**Adjusting the share of Mo replaced by Au to set the lattice parameter a of Mo (bcc)**

Using PBE in VASP 6.6.1, we look for the share of Mo replaced by Au that gives Mo (bcc) a lattice parameter a of 4.6745 Å, within 0.0100 Å. For this question the available settings are 0, 33.3, 50, 83.3 and 100 %, and the answer must be drawn from among them.

A first calculation at 0 % yields 4.4726 Å. The first run used a setting at one end of the available range, and its value came out too low. Only the settings on one side of it therefore remain, and the next is 50 %, which gives 4.5704 Å. The last step went the right way but not far enough, so the next run is made further on, at 100 %. It gives 4.6778 Å. The result meets the target of 4.6745 Å within the tolerance, which ends the search after three runs.